The task was to identify, among 9 films with (11-20) faces that contain antimony, a crystal with an electron affinity of 4.5 eV ± 0.1 eV. I calculated candidates one by one using SCAN in VASP. All structures used here had first been relaxed with PBE.

For each candidate, the band gap from earlier calculations is as follows.

```
candidate            crystal structure   film  band gap (eV)
Ga2In3Sb2As3(11-20)                R3m  8.8 Å           0.89
AlInBiSb(11-20)                    R3m  6.9 Å           0.15
Al2SbAs(11-20)                     R3m  4.2 Å           1.91
Al2InSb3(11-20)                   P3m1  9.0 Å           0.97
AlInSbAs(11-20)                    R3m  4.4 Å           1.66
InAlSb2(11-20)                     R3m  9.1 Å           0.98
GaInSbAs(11-20)                   P3m1  8.7 Å           1.10
GaInSb2(11-20)                    P3m1  6.8 Å           0.61
Al3Sb2As(11-20)                   P3m1  4.3 Å           1.80
```

Earlier results for films with (11-20) faces that contain antimony show that those with a larger band gap mostly have a smaller electron affinity. I use this to guide the choice.

I began with Al2SbAs(11-20), whose electron affinity I calculated as 3.7 eV.

The result is below the target. Next came GaInSb2(11-20), with a smaller band gap of 0.61 eV, which gave 4.4 eV.

This is the crystal the search was meant to find, and no further candidates need checking.